## Finding the biaxial strain in the (001) plane that gives Na2HgO2 (I4/mmm) a chosen elastic constant C11

This search uses PBEsol in Quantum ESPRESSO to find the biaxial strain in the (001) plane at which Na2HgO2 (I4/mmm) reaches an elastic constant C11 of 97.99 GPa within 2.00 GPa. Keep in mind that the search is limited to the settings -4.5, -3, -1.5 and 0 %, because runs can only be carried out at these.

At 0 %, the starting point, the calculation yields 75.57 GPa. We started at the edge of the range of settings. That result was too low, which left only the settings on one side as candidates. Of these, −1.5 % came next, with a result of 86.15 GPa.

From a linear estimate based on the last two runs, about −3.2 % should reach the target. The closest setting available is −3 %, giving 98.20 GPa. This meets the target within the tolerance, and the search stops here. All together, three runs were made.

To see the runs side by side, the table below gives each of them in the order it was carried out.

| strain (%) | C11 (GPa) |
|---|---|
| 0 | 75.57 |
| −1.5 | 86.15 |
| −3 | 98.20 |